The question addressed is which of 9 crystals that contain phosphorus reaches a minimum direct gap of 0.96 eV, within 0.05 eV. The minimum direct gap is obtained candidate by candidate from PBEsol+D3(BJ) calculations in SIESTA.

The candidates and their mean nearest-neighbour distance, as known from earlier calculations, are given in the table below.

```
candidate         mean nearest-neighbour distance (Å)
AlInP2 (P-4m2)                                 2.4122
Al2BP3 (Imm2)                                  2.1110
Ga2AsP (P3m1)                                  2.3749
Ga4Sb2AsP (Pm)                                 2.4469
AlInSbP (Pmm2)                                 2.5050
In7As3P4 (Cm)                                  2.5534
Al4SbAs2P (Amm2)                               2.4346
AlBSbP (R3m)                                   2.1457
AlIn5P6 (P3m1)                                 2.4884
```

Since earlier results for crystals that contain phosphorus show a smaller minimum direct gap mostly where the mean nearest-neighbour distance is larger, the candidates are chosen with this in view.

For AlInSbP, the first candidate, the minimum direct gap comes out as 0.45 eV. This is too low, so a crystal with a smaller mean nearest-neighbour distance is taken next. The choice is Ga2AsP, with a mean nearest-neighbour distance of 2.3749 Å, and it gives 0.98 eV. This crystal therefore meets the target of 0.96 eV, and the search concludes after two runs.